The aim is to find the biaxial strain in the (0001) plane at which Li2Ta3NbAg2O12 (R3) has a minimum direct gap of 2.046 eV to within 0.005 eV, using PBEsol in Quantum ESPRESSO. We can carry out calculations at -1.6, -0.8, 0, +0.8 and +1.6 %, and at no other settings.

At 0 % the result is 2.069 eV. The value is above the target. With only one point the direction is unclear, so a second run at -0.8 % was made, giving 2.043 eV. That meets the tolerance, and the search finishes after two runs. By interpolation, the value 2.046 eV itself lies at about -0.708 %.